**Protocol: setting the formation energy of Al5GaAs5P (Pm) through the share of As replaced by Sb**

We look for the share of As replaced by Sb that brings the formation energy of Al5GaAs5P (Pm) to -0.21 eV/atom within 0.01 eV/atom, calculating with PET-OMat-S in UPET. Calculations are available only at the following settings: 0, 40, 60, 80 and 100 %.

We begin at 0 %, which yields -0.48 eV/atom. At the outer end of the range, the first run fell short of the target. This leaves one direction open, and the protocol continues with 40 %. The value obtained there is -0.34 eV/atom. Assuming a straight-line dependence through the last two runs, the target would be met at about 77 %. At 80 %, the nearest available setting, the result is -0.24 eV/atom. From the last two results a linear estimate of 92 % follows. The nearest available setting to this is 100 %, which gives -0.19 eV/atom. The search ends without a match. Between 80 % and 100 % there is no further setting, and the target of -0.21 eV/atom lies between their results. Neither is close enough. The nearer result belongs to 100 %, namely -0.19 eV/atom. Interpolating linearly, the target would be reached at about 92 %.